Screening crystals that contain magnesium by formation energy

Among 9 crystals that contain magnesium, I looked for one with a formation energy of −2.18 eV/atom to within 0.06 eV/atom, running MACE-MPA-0 in MACE 0.3.16 on one candidate after the other. For each candidate, the volume per atom from earlier calculations is as follows.

| candidate | structure | volume per atom (Å³) |
|---|---|---|
| MgCd2SeS2 | P3m1 | 26.520 |
| Mg2Cd2TeS3 | P3m1 | 27.025 |
| MgSnPbSe3 | P3m1 | 26.346 |
| MgZn3O4 | Pmm2 | 12.354 |
| Mg5ZnO6 | Cmmm | 9.733 |
| Mg2SiSnP4 | C2 | 23.108 |
| Mg2ZnCdSe4 | R-3m | 21.194 |
| MgNbO3 | cubic perovskite | 12.924 |
| Mg3ZnSn2O8 | R-3m | 11.703 |

In earlier results for crystals that contain magnesium, the volume per atom and the formation energy mostly rise together. A larger volume per atom therefore points to a higher formation energy, and that guides the choice. The search begins with Mg2Cd2TeS3, which gives −0.94 eV/atom. The last result lies above the target. Going to a smaller volume per atom, the choice is MgNbO3 with 12.924 Å³, giving −2.21 eV/atom. That result is within the tolerance of the target, so this is the crystal the search was after.